We search 10 crystals of space group Fd-3m for one with a density of 9.1 g/cm³, within 0.4 g/cm³. Each candidate is calculated separately with PBE in VASP.

Known values of the mean atomic mass for the candidates:

<table>
<tr><th>candidate</th><th>mean atomic mass (u)</th></tr>
<tr><td>CuRu</td><td>82.31</td></tr>
<tr><td>TiS2</td><td>37.33</td></tr>
<tr><td>Ge</td><td>72.63</td></tr>
<tr><td>PtAs</td><td>135.00</td></tr>
<tr><td>PtGe</td><td>133.86</td></tr>
<tr><td>NaSr</td><td>55.30</td></tr>
<tr><td>NiGe</td><td>65.66</td></tr>
<tr><td>AgW</td><td>145.86</td></tr>
<tr><td>CaS</td><td>36.07</td></tr>
<tr><td>Bi2P5</td><td>81.83</td></tr>
</table>

Earlier results show a trend for crystals of space group Fd-3m. A higher mean atomic mass usually comes with a higher density. We choose candidates with this in mind.

We calculate PtGe first and get 13.3 g/cm³. Since the result is too high, the next candidate has a lower mean atomic mass: CuRu, at 82.31 u, giving 10.4 g/cm³. The linear estimate is a mean atomic mass of about 59.20 u. The closest remaining candidate is NaSr, at 55.30 u, which gives 1.9 g/cm³. From the last two results, a straight line gives about 78.18 u for the mean atomic mass. We take Bi2P5 (81.83 u) and get 5.6 g/cm³. Summary: no hit. Expected mean atomic mass: between 81.83 u and 82.31 u, based on the results and the search rule. Untried candidates in that range: none. Closest result: CuRu, with 10.4 g/cm³.